### Finding the biaxial strain in the (100) plane that gives AlAgTe2 (I-42d) a chosen band gap

For AlAgTe2 (I-42d), the task is to find the biaxial strain in the (100) plane at which the band gap equals 1.14 eV to within 0.01 eV. The runs below are optB86b-vdW calculations done in VASP 6.6.1. The crystal structures were relaxed beforehand with HSE06, a different method from the one used for these calculations. The set of allowed settings is limited to -3, -1.5, 0, +1.5 and +3 %.

The first run, at −3 %, gives 1.20 eV. The first run was made at an extreme setting, and the result was above the target. This leaves settings on one side only. We therefore try 0 % next and obtain 1.14 eV. Since this is close enough to 1.14 eV, the search is complete.